### The biaxial strain in the (001) plane at which Ba2ZrTiO6 (P4mm) reaches a given strain normal to the plane

This part of the data set asks at which biaxial strain in the (001) plane the strain normal to the plane of Ba2ZrTiO6 (P4mm) reaches 1.5 %, within 0.3 %. The answer comes from calculations with PBEsol in VASP 6.6.1. The data set contains runs for -3, -1.5, +1.5 and +3 %, and for no other settings.

The first setting tried is +1.5 %, and the result is −1.1 %. Because a crystal that is stretched in a plane usually gets thinner across it, a value that is too low tells us which side to search next. The next setting is −3 %, with a result of 3.1 %. A linear estimate from the last two runs gives about −1.3 %. The next run is therefore at −1.5 %, the nearest available setting, and the result is 1.3 %. This is within the tolerance, and the search ends after three runs.